**Pressure as a handle on the volume per atom of Li2TaNbO6 (Amm2)**

Here's the question: at which pressure does the volume per atom of Li2TaNbO6 (Amm2) reach 13.853 Å³, to within 0.100 Å³? We answer it with PBEsol calculations in VASP. Here the choice is fixed in advance: a run is possible at 0, 5, 10 and 20 GPa and at no other setting.

Starting with 10 GPa, the result is 12.403 Å³. Here is the reasoning. The value is too low, and pressure lowers the volume per atom. Following that, we pick 5 GPa and get 13.064 Å³. Drawing a straight line through these two points, the target falls at roughly -1.0 GPa. We go to 0 GPa, the closest setting we can use, and get 13.923 Å³. Here the result is inside the tolerance, and the search is done after three runs.

Here are all the runs from above, listed in the order they were done.

<table>
<tr><th>pressure (GPa)</th><th>volume per atom (Å³)</th></tr>
<tr><td>10</td><td>12.403</td></tr>
<tr><td>5</td><td>13.064</td></tr>
<tr><td>0</td><td>13.923</td></tr>
</table>